### Which of the films that contain gallium has the electron affinity we want

Let's search 10 films that contain gallium for one whose electron affinity comes to 3.54 eV, within 0.02 eV, calculating one candidate at a time with r2SCAN in VASP. From earlier calculations we already know the band gap of each candidate:

```json
[
  {"candidate": "Ga2InP3(10-10)", "crystal structure": "P6_3mc", "film": "6.8 Å", "band gap (eV)": 1.48},
  {"candidate": "AlGa3As2P2(010)", "crystal structure": "Cm", "film": "7.9 Å", "band gap (eV)": 1.45},
  {"candidate": "LiGaPb2O6(10-10)", "crystal structure": "P-31m", "film": "4.7 Å", "band gap (eV)": 0.49},
  {"candidate": "AlGaS3(010)", "crystal structure": "Cc", "film": "6.4 Å", "band gap (eV)": 2.60},
  {"candidate": "Al2GaSb2As(100)", "crystal structure": "Imm2", "film": "10.7 Å", "band gap (eV)": 0.95},
  {"candidate": "GaInP2(11-20)", "crystal structure": "P3m1", "film": "10.0 Å", "band gap (eV)": 1.69},
  {"candidate": "AlGa4As5(11-20)", "crystal structure": "R3m", "film": "8.0 Å", "band gap (eV)": 1.34},
  {"candidate": "Al2Ga3InSb6(010)", "crystal structure": "Cm", "film": "13.1 Å", "band gap (eV)": 0.83},
  {"candidate": "AlGa2N3(100)", "crystal structure": "Imm2", "film": "9.5 Å", "band gap (eV)": 2.37},
  {"candidate": "GaInAs2(11-20)", "crystal structure": "P3m1", "film": "8.3 Å", "band gap (eV)": 1.57}
]
```

Because earlier results for films that contain gallium show a larger band gap mostly paired with a smaller electron affinity, the band gap guides which candidate to try. Starting with GaInAs2(11-20), we get an electron affinity of 3.82 eV. The result exceeds the target, and the search turns to a larger band gap. The choice is GaInP2(11-20), at 1.69 eV, which yields 3.81 eV. That is too high, so a crystal with a larger band gap comes next: AlGa2N3(100), with a band gap of 2.37 eV. It gives 3.55 eV. This is the crystal that meets 3.54 eV, and we stop.